For HfSi4Ge4C (R3m), the task is to locate the pressure that gives a density of states near the Fermi level of 0.50 states/eV per atom, with a tolerance of 0.01 states/eV per atom. The runs are done with PBEsol in VASP. We cannot choose the setting freely, because runs are possible only at 0, 2.5, 5 and 7.5 GPa.

A first calculation at 7.5 GPa yields 0.39 states/eV per atom. Since the first run, made at the end of the range, gave a value that was too low, every setting that could raise it lies on the same side. We take 2.5 GPa next and find 0.42 states/eV per atom. The last step went the right way but not far enough, so the next run is at 0 GPa, further on. It gives 0.50 states/eV per atom. With this value inside the tolerance, the search is complete after three runs.